Search over biaxial strain in the (100) plane for a specified density of SiGe (Imm2)

This memo sets out a search for the biaxial strain in the (100) plane giving SiGe (Imm2) a density of 3.94 g/cm³ within 0.01 g/cm³, using PBEsol calculations in GPAW 26.7.0. Only the settings -2.25, -1.5, -0.75 and 0 % are available for calculation.

The initial run was made at 0 % and gave 3.90 g/cm³. The value so far is too low. Since stretching a crystal usually lowers its density, the next setting is −1.5 %, on the side this indicates. It gives 3.99 g/cm³. Drawing a straight line through the two most recent results puts the target near −0.67 %. At −0.75 %, the closest available setting, the result is 3.94 g/cm³. That is close enough to the target, and the search stops at this point.